In search of the right pressure: the density of Cu7Ag (P-6m2)

Using r2SCAN in VASP, I looked for the pressure at which the density of Cu7Ag (P-6m2) equals 8.863 g/cm³ to within 0.030 g/cm³. Only the following settings could be computed: 0, 3, 6, 9 and 12 GPa.

At 0 GPa, the result is 8.500 g/cm³.

So far the value was too low. It is well established that pressure raises the density, so the next setting to try was 6 GPa, and it gave 8.877 g/cm³. This falls within the tolerance, and I stopped there.